Looking for the right density among crystals that contain antimony

We have 16 crystals that contain antimony and want the one with a density of 3.13 g/cm³, allowing 0.20 g/cm³. The density is calculated with r2SCAN in VASP for one candidate at a time.

Each candidate comes with a known mean atomic mass, shown in this table.

```
candidate      structure  mean atomic mass (u)
AlIn2Sb3            P3m1                 103.7
Al3Ga3SbAs3P2       P31m                  58.2
AlSb            wurtzite                  74.4
Cd2Sn2BiSb3           C2                 129.6
AlB2Sb3            I-4m2                  69.0
AlGa4Sb2As3          R3m                  77.4
Ag6SnSb             Pmm2                 111.0
AlIn7Sb2P6            Pm                  78.8
Al2GaSbAs2         I-4m2                  65.9
SrHfSb2Se2          P4mm                 111.3
GaIn5Sb6            C2/m                 114.5
Al7Sb2P5             R3m                  41.9
HfNi2Sb         P6_3/mmc                 104.4
Ga4InSb3P2          Imm2                  82.1
Al6Sb3As2P          P3m1                  59.0
Al2In2BiSbAs2       Pmm2                  95.5
```

To choose the next candidate, we use a trend seen in earlier results for crystals that contain antimony: those with a higher mean atomic mass mostly have a higher density.

1. Our first run is for SrHfSb2Se2, which gives 7.15 g/cm³.
2. We need a lower result, which points to a lower mean atomic mass. AlB2Sb3, with 69.0 u, gives 5.28 g/cm³.
3. The value is too high, so we choose Al7Sb2P5, which has a lower mean atomic mass of 41.9 u. The calculation gives 3.05 g/cm³.

This is within the tolerance, so this crystal is the one we were looking for.